Which of 14 crystals of space group I4mm has a mean nearest-neighbour distance of 2.5376 Å, within 0.0300 Å? We calculate the mean nearest-neighbour distance for one candidate at a time, with PBE in the unnamed plane-wave code.

For guidance, the table gives the mean atomic mass of every candidate, already known.

```
candidate	mean atomic mass (u)
K2La2Zr3SnO12	47
AlIn2SbP2	73
LaZnNi2Si	70
CaIrSi3	63
Co3Ni2Cu2	60
ScGaInAs3	76
BaCa3Cl4F4	40
ZrTiCrN3	39
BaCaRuO4	49
ZrTi3NbN5	40
CuRh2Mo2	92
LaAl3Au	83
Co3Ni2Pd2	72
BaTi2PbO6	54
```

Earlier results show that for crystals of space group I4mm the mean atomic mass and the mean nearest-neighbour distance mostly rise together: a higher mean atomic mass, a larger mean nearest-neighbour distance. The choice follows this rule.

The first calculation, for ZrTi3NbN5, gives 2.1180 Å. The result is below the target, so the next candidate has a higher mean atomic mass. LaZnNi2Si, at 70 u, gives 2.4918 Å. A linear estimate from the last two results places the target near a mean atomic mass of 74 u. The closest remaining candidate is AlIn2SbP2, at 73 u, which gives 2.6247 Å. The result is above the target, so the next candidate has a lower mean atomic mass. Co3Ni2Pd2, at 72 u, gives 2.5151 Å. This crystal is therefore the one looked for. Search complete after four runs.